Task: search 9 crystals of space group P6_3/mmc for a volume per atom of 17.82 Å³ within 0.40 Å³, running vdW-DF3-opt2 in Quantum ESPRESSO 7.5 for one candidate at a time.

Each candidate's mean atomic mass is available from the start:

| candidate | mean atomic mass (u) |
|---|---|
| AlAgO2 | 42 |
| ScAgO2 | 46 |
| GaInS3 | 56 |
| GaInSe3 | 84 |
| BN | 12 |
| Ti2Al | 41 |
| GaInO3 | 47 |
| MoS2 | 53 |
| Ti2In | 70 |

For crystals of space group P6_3/mmc, earlier results show that those with a higher mean atomic mass mostly have a larger volume per atom, so the choice follows mean atomic mass. We start with GaInO3: 11.69 Å³. Since the value is too low, Ti2In follows, its mean atomic mass being higher at 70 u. It yields 18.12 Å³. The search ends here: this crystal is the one sought, after two runs.